**Search among films with (001) faces that contain antimony for a target density of states near the Fermi level**

To identify which of 16 films with (001) faces that contain antimony reaches a density of states near the Fermi level of 0.41 states/eV per atom, within 0.02 states/eV per atom, the candidates are calculated in turn with PBE in VASP 6.6.1.

The mean nearest-neighbour distance of each candidate is known from earlier calculations and is listed below.

```
candidate       crystal structure                     film  mean nearest-neighbour distance (Å)
Cu2Sb(001)                      –  12 Å, Sb at the surface                                 2.62
AuSb2(001)                   Pa-3                    6.8 Å                                 2.75
Cu4SbAs(001)                    –  12 Å, As at the surface                                 2.56
YSb(001)                rock salt                   18.6 Å                                 3.07
Cu4GeSb(001)                    –  12 Å, Ge at the surface                                 2.56
PdBiSb(001)                   P-1                    6.3 Å                                 2.78
CoSb2(001)                 P2_1/c                    8.8 Å                                 2.47
ScAlSb2(001)                    –  12 Å, Al at the surface                                 2.88
PdSb2(001)                   Pa-3                   13.1 Å                                 2.66
GdScSb2(001)                    –  12 Å, Gd at the surface                                 2.96
In2Ni3Sb2(001)               C2/m                   15.4 Å                                 2.59
NiSbS(001)                  P2_13                    8.9 Å                                 2.37
PtSb2(001)                   Pa-3                    9.8 Å                                 2.65
Cu4SnSb(001)                    –  12 Å, Sn at the surface                                 2.62
LuScSb2(001)                    –  12 Å, Lu at the surface                                 2.95
Ni3Sn2Sb2(001)               C2/m                   15.5 Å                                 2.57
```

Earlier results for films with (001) faces that contain antimony indicate that a larger mean nearest-neighbour distance mostly comes with a lower density of states near the Fermi level, and the candidates are chosen with this in mind.

The search starts with PdBiSb(001), giving 0.51 states/eV per atom.

Too high a value is obtained, so the search moves to a larger mean nearest-neighbour distance. For LuScSb2(001), with 2.95 Å, the result is 0.19 states/eV per atom.

From a linear estimate through the last two results, the target corresponds to a mean nearest-neighbour distance of about 2.83 Å. The closest remaining candidate is ScAlSb2(001), with 2.88 Å, which yields 0.43 states/eV per atom.

With this result, the search is concluded. This crystal meets the target.